Among 10 lanthanum-doped crystals, which reaches a change in volume per atom of -2.243 % to within 0.200 %? UPET calculations with PET-MAD-S 1.6, one candidate at a time, will tell. Previous calculations provide the distance to the site's neighbours for each candidate, shown in the table.

```json
[
  {"candidate": "BaSrIn2O5", "crystal structure": "Cc", "defect": "La-doped, cell of 36 atoms", "mean distance to neighbours (Å)": 2.6462},
  {"candidate": "Mg2Zn3CdO6", "crystal structure": "Cm", "defect": "La-doped, cell of 36 atoms", "mean distance to neighbours (Å)": 2.2745},
  {"candidate": "BaAlSi", "crystal structure": "P-6m2", "defect": "La-doped, cell of 24 atoms", "mean distance to neighbours (Å)": 3.4819},
  {"candidate": "Y", "crystal structure": "fcc", "defect": "La-doped, cell of 27 atoms", "mean distance to neighbours (Å)": 3.6395},
  {"candidate": "Y5Ir3", "crystal structure": "P4/ncc", "defect": "La-doped, cell of 32 atoms", "mean distance to neighbours (Å)": 3.1614},
  {"candidate": "HfB2", "crystal structure": "P6/mmm", "defect": "La-doped, cell of 54 atoms", "mean distance to neighbours (Å)": 2.6004},
  {"candidate": "SrSi2", "crystal structure": "I4_1/amd", "defect": "La-doped, cell of 30 atoms", "mean distance to neighbours (Å)": 3.2891},
  {"candidate": "Ba3SrS4", "crystal structure": "Pm-3m", "defect": "La-doped, cell of 32 atoms", "mean distance to neighbours (Å)": 2.9884},
  {"candidate": "MgZnO2", "crystal structure": "Cm", "defect": "La-doped, cell of 24 atoms", "mean distance to neighbours (Å)": 2.2680},
  {"candidate": "SrGa2", "crystal structure": "P6/mmm", "defect": "La-doped, cell of 24 atoms", "mean distance to neighbours (Å)": 3.3808}
]
```

In earlier results for lanthanum-doped crystals, distances to the site's neighbours and changes in volume per atom mostly move in opposite directions: a larger distance to the site's neighbours, a smaller change in volume per atom. The selection follows this trend.

1. We start with La-doped SrSi2 and obtain -0.843 %.
2. Above the target. Next is La-doped BaAlSi, whose distance to the site's neighbours is larger at 3.4819 Å, with a result of -2.304 %.

This crystal is the one sought, and the search ends here.